We have been working through 10 sheets that contain bromine to find one with an energy above the bulk of 0.19 J/m², within 0.01 J/m², by calculating the energy above the bulk of each candidate in turn with LDA in SIESTA.

As a starting point, the layer spacing of each candidate, obtained in earlier calculations, is given in the table below.

```json
[
  {"candidate": "TiBrO", "form": "2 layers", "layer spacing (Å)": 7.719},
  {"candidate": "MoTe4Br", "form": "2 layers", "layer spacing (Å)": 6.408},
  {"candidate": "Hf2BrN2Cl", "form": "2 layers", "layer spacing (Å)": 9.230},
  {"candidate": "ScNbBr2N2", "form": "2 layers", "layer spacing (Å)": 8.232},
  {"candidate": "In2BrClO2", "form": "2 layers", "layer spacing (Å)": 8.116},
  {"candidate": "ZrBrN", "form": "2 layers", "layer spacing (Å)": 8.386},
  {"candidate": "HfBrN", "form": "2 layers", "layer spacing (Å)": 9.655},
  {"candidate": "HfTiAs2Br2", "form": "2 layers", "layer spacing (Å)": 6.039},
  {"candidate": "Ti2BrN2Cl", "form": "3 layers", "layer spacing (Å)": 9.026},
  {"candidate": "Zr2BrN2Cl", "form": "3 layers", "layer spacing (Å)": 9.304}
]
```

Earlier results for sheets that contain bromine show that those with a larger layer spacing mostly have a lower energy above the bulk, and this was used to guide the choice of candidates. Our starting point was Ti2BrN2Cl, for which the calculation gave 0.24 J/m². The result was too high. We therefore chose a candidate with a larger layer spacing, HfBrN with 9.655 Å, and obtained 0.16 J/m². Drawing a straight line through the two most recent results points to a layer spacing of roughly 9.419 Å. Among the candidates left, Zr2BrN2Cl lies closest, at 9.304 Å, and its calculation returned 0.16 J/m². As that fell short of the target, Hf2BrN2Cl followed, a crystal with a smaller layer spacing (9.230 Å), and it gave 0.21 J/m². After four runs, the search closes without finding the crystal it was looking for. The rule behind the search, applied to the results so far, calls for a layer spacing between 9.230 Å and 9.304 Å, but no candidate that remains untried lies within those bounds. Of the crystals computed, Hf2BrN2Cl came closest, with 0.21 J/m².